# Finding the right strain along [11-20] under uniaxial stress for a chosen volume per atom in Ga4TeSe3 (P3m1)

We look for the strain along [11-20] under uniaxial stress that gives Ga4TeSe3 (P3m1) a volume per atom of 27.312 Å³, within 0.020 Å³. Each run is an rVV10 calculation in the unnamed plane-wave code. Runs were possible at a fixed set of settings only. These were 0, +0.75, +1.5 and +2.25 %.

A first calculation at 0 % gives 27.233 Å³. The search tries +1.5 % next and gets 27.434 Å³. The reason for this choice is simple. The value was too low, and stretching a crystal usually gives it more volume.

A linear estimate puts the target at roughly +0.59 %. We try +0.75 %, the nearest setting, and get 27.326 Å³. The value is within the tolerance. No further runs are needed.